Among 12 films that contain lead, one with an ionisation energy of 7.0 eV, within 0.1 eV, is sought. The ionisation energy is calculated for one candidate at a time at the HSE06@PBE level with GPAW. The crystal structures were not relaxed in these calculations but taken from a prior relaxation with PBE. The band gap of each candidate, as known from earlier calculations, is listed in the following table.

```json
[
  {"candidate": "PbTe(110)", "crystal structure": "rock salt", "film": "4.6 Å", "band gap (eV)": 1.6},
  {"candidate": "PbS(001)", "crystal structure": "rock salt", "film": "15.1 Å", "band gap (eV)": 1.3},
  {"candidate": "Pb3TeSeS(010)", "crystal structure": "Imm2", "film": "9.5 Å", "band gap (eV)": 1.2},
  {"candidate": "CdPbSeS(11-20)", "crystal structure": "R3m", "film": "6.2 Å", "band gap (eV)": 2.7},
  {"candidate": "BaPbSeS(11-20)", "crystal structure": "R3m", "film": "9.0 Å", "band gap (eV)": 2.6},
  {"candidate": "PbSe(001)", "crystal structure": "rock salt", "film": "9.3 Å", "band gap (eV)": 1.2},
  {"candidate": "CdPbTeSe(11-20)", "crystal structure": "R3m", "film": "8.7 Å", "band gap (eV)": 2.3},
  {"candidate": "PbCO3(001)", "crystal structure": "Pnma", "film": "4.3 Å", "band gap (eV)": 4.8},
  {"candidate": "Si3Pb2C5(100)", "crystal structure": "C2", "film": "15.0 Å", "band gap (eV)": 1.4},
  {"candidate": "Pb3SeS2(100)", "crystal structure": "Imm2", "film": "8.6 Å", "band gap (eV)": 1.8},
  {"candidate": "SiPbC2(11-20)", "crystal structure": "P6_3mc", "film": "6.8 Å", "band gap (eV)": 0.9},
  {"candidate": "Pb2TeSe(11-20)", "crystal structure": "R-3m", "film": "9.0 Å", "band gap (eV)": 1.5}
]
```

Earlier results for films that contain lead show that a larger band gap mostly goes with a higher ionisation energy, and this trend is used to guide the choice of candidates. The search begins with PbSe(001), for which an ionisation energy of 4.8 eV is calculated. The result lies below the target, and the next candidate is therefore PbCO3(001), whose band gap is larger at 4.8 eV. A value of 7.0 eV is obtained. With this value, the target of 7.0 eV is reached, and this crystal was taken as the answer after two runs.